The goal is to find the strain along [11-20] under uniaxial stress at which the transverse strain for WN (WC type) comes to 0.36 %, within 0.04 %. I ran PBEsol calculations in VASP at several settings. The calculations can only be done at -1.5, -0.75, +0.75 and +1.5 %. Any answer has to come from that set.

The first setting tried is -0.75 %, which gives 0.19 %. As the value is too low and a crystal that is stretched in one direction usually shrinks across it, the search shifts to -1.5 %. That run gave 0.38 %. That sits within the tolerance of the target, so no further runs are needed. Total: two runs.